Target: an ionisation energy of 5.65 eV, within 0.04 eV. Candidates: 12 films that contain zinc. Method: PBEsol in GPAW, one candidate per run. The geometries used here were relaxed with PBE in an earlier step. Earlier calculations give the band gap of each candidate:

| candidate | crystal structure | film | band gap (eV) |
|---|---|---|---|
| InGaZnO4(11-20) | R3m | 5.0 Å | 1.04 |
| MgZn2SeS2(11-20) | P3m1 | 7.9 Å | 2.37 |
| SrZnCdP2(0001) | – | 15 Å, Zn at the surface | 0.41 |
| ZnCdSe2(11-20) | P3m1 | 6.3 Å | 1.84 |
| ZnS(11-20) | wurtzite | 5.8 Å | 2.67 |
| ZnGeN2(010) | Pna2_1 | 9.7 Å | 1.52 |
| ZnHg2Se2S(010) | Cm | 8.5 Å | 0.96 |
| Zn2SeS(010) | Pmc2_1 | 6.8 Å | 1.83 |
| MgZn2Te3(11-20) | P3m1 | 8.9 Å | 1.89 |
| ZnSO4(100) | I-4 | 10.0 Å | 4.27 |
| Zn3Te2S(010) | Cm | 18.9 Å | 1.08 |
| Zn2Cd2Hg2Te3Se3(010) | – | 9 Å, Se at the surface | 0.85 |

The choice draws on earlier results for films that contain zinc: there, a larger band gap usually comes with a higher ionisation energy. The first candidate is MgZn2SeS2(11-20), with an ionisation energy of 6.11 eV. A smaller band gap should lower the result, so Zn2SeS(010) (1.83 eV) follows and gives 5.76 eV. By a linear estimate from the last two results, the target lies near a band gap of 1.66 eV. The closest candidate left is ZnGeN2(010) (1.52 eV), which yields 6.05 eV. For ZnGeN2(010), the result moved away from the target. The band gap is only a rough guide, and another candidate comes next. Since the result lies above the target, ZnHg2Se2S(010) comes next, with a smaller band gap of 0.96 eV. Its value is 5.63 eV. With this result, the crystal sought is found after four runs.